For Mg2SiSnN4 (I-4), we need the biaxial strain in the (100) plane at which its band gap comes to 2.34 eV within 0.01 eV. We find it with r2SCAN+rVV10 runs in VASP. Structural relaxation was done separately, with PBE. We can run at -1.5, -0.75, 0, +0.75 and +1.5 % only.

Starting at 0 %, the calculation yields 2.45 eV. That is too high, and one run does not show which way to go, so a second run follows at +1.5 %. It gives 2.34 eV. Since this falls within the tolerance, no further run is needed.